A search among crystals that contain zinc for a given density

This section reports on a search among 10 crystals that contain zinc for one with a density of 4.4 g/cm³, with a tolerance of 0.2 g/cm³. Each candidate is calculated in turn with PBE in SIESTA.

Each candidate's mean atomic mass, known beforehand, is given in the following table.

| candidate | structure | mean atomic mass (u) |
|---|---|---|
| NaVZnO4 | Cmcm | 29.0 |
| Zn2AsHO5 | P-1 | 31.9 |
| Zn2AgPd | P2/m | 86.3 |
| ZnHg2Te2S | P3m1 | 125.6 |
| ZnIn2Se4 | I-42m | 87.3 |
| Mg7ZnTeSeS6 | Cm | 39.7 |
| YZnNi4 | Cmmm | 64.8 |
| Mn2ZnPd | P4/mmm | 70.4 |
| MgZnO2 | Pmm2 | 30.4 |
| ZnBi3N | Pm-3m | 141.3 |

For crystals that contain zinc, a higher mean atomic mass has mostly been accompanied by a higher density in earlier results. This relation is used to direct the search.

The search started from Zn2AgPd, for which the calculated density is 9.3 g/cm³. The last result is too high, so a crystal with a lower mean atomic mass was taken next: NaVZnO4, with a mean atomic mass of 29.0 u. It gave 3.9 g/cm³. A straight line through the last two results places the target at a mean atomic mass of about 34.3 u. Of the remaining candidates, Zn2AsHO5 comes nearest, at 31.9 u, and it gave 4.5 g/cm³. This crystal meets the requirement, and the search is accordingly closed.